### Effect of biaxial strain in the (001) plane on the minimum direct gap of CaCl2 (fluorite), with a target value in view

I search for the biaxial strain in the (001) plane that brings the minimum direct gap of CaCl2 (fluorite) to 4.56 eV ± 0.01 eV, calculating with PBEsol in VASP. Runs are available at 0, +1, +2 and +3 % and at no other settings.

Run one, at +2 %: 4.62 eV.

That is too high, and one run does not show which way to go, so I try 0 %. It gives 4.71 eV.

From a straight line through the last two points, the target lies at roughly +3.3 %. I use +3 % and get 4.56 eV.

This meets the target within the tolerance, which ends the search after three runs.